Calculations with PBEsol+U in Quantum ESPRESSO are used to determine the pressure at which the volume per atom of TiO2 (I4_1/amd) equals 10.775 Å³, within a tolerance of 0.030 Å³. Runs are available at 0, 4, 8 and 12 GPa and at no other settings.

The first run, at 0 GPa, gives 11.478 Å³.

The value obtained so far is too high. Since pressure lowers the volume per atom, the next run uses 8 GPa, which gives 11.006 Å³.

The last two runs suggest, by a linear estimate, a setting of about 11.9 GPa. The closest one available is 12 GPa, and it yields 10.790 Å³.

With 10.790 Å³ at 12 GPa, the target is met.